Sought: the pressure at which SrAl2SnO6 (I-42m) has a density of 5.80 g/cm³, within 0.01 g/cm³. Calculated with PBEsol in VASP. No settings other than 0, 2, 4 and 6 GPa are available for runs.

The first run, at 0 GPa, gives 5.73 g/cm³. So far the result is too low, and because pressure raises the density, the search moves to 4 GPa: 5.86 g/cm³. A straight line through the last two runs reaches the target at about 2.2 GPa. The nearest available setting, 2 GPa, gives 5.80 g/cm³. This is within the tolerance. The search is complete after three runs.

All runs described above are listed below in the order in which they were made.

```
pressure (GPa)  density (g/cm³)
0                          5.73
4                          5.86
2                          5.80
```